**Adjusting the mean nearest-neighbour distance of BaHfTi2O7 (Imma) by pressure**

The question for BaHfTi2O7 (Imma) is at which pressure its mean nearest-neighbour distance reaches 2.024 Å, within 0.002 Å. We answer it with MACE-MPA-0 calculations in MACE. It is worth keeping in mind that the runs are limited to a fixed set of settings, namely 0, 4, 8, 12 and 16 GPa.

A first calculation at 16 GPa yields 1.991 Å. Our current result is too low. We know from physics that pressure usually brings the atoms closer together. This points to 8 GPa as the next setting, and the calculation gives 2.011 Å.

The linear estimate from the last two runs is about 2.8 GPa. The nearest available setting is 4 GPa, and there the value is 2.023 Å. This agrees with the target within the tolerance, which concludes the search.